At which thickness of a film with (10-10) faces does the band gap of ZnO (wurtzite) reach 1.03 eV, within 0.02 eV? Calculations with PBE+D4 in VASP 6.6.1 are used to find out. Structure relaxation was done separately, with PBE, ahead of the calculations reported here. Runs can be done only at 5.7, 8.5, 11.4 and 14.2 Å, and at no other settings.

At 5.7 Å, the first result is 1.30 eV. Run one used an extreme setting, and its value was too high. That leaves settings on one side only, and 8.5 Å comes next, giving 1.03 eV. This result is within tolerance, and the search is done.